Finding the share of Sr replaced by Ca at which SrO (rock salt) reaches a set mean nearest-neighbour distance

The question is at which share of Sr replaced by Ca the mean nearest-neighbour distance of SrO (rock salt) comes to 2.49 Å, within 0.01 Å. The runs use OFR2 in VASP. The available settings are 0, 25, 50, 75 and 100 %. No other setting can be run.

At 0 %, the first run gives 2.57 Å.

Run 1 was at an end of the available range. The value was too high. The search continues on the one remaining side. Setting 25 % gives 2.53 Å.

A straight line through the last two runs reaches the target at about 50 %. The nearest available setting is 50 %. It gives 2.49 Å.

This lies within the tolerance. The search is complete after three runs.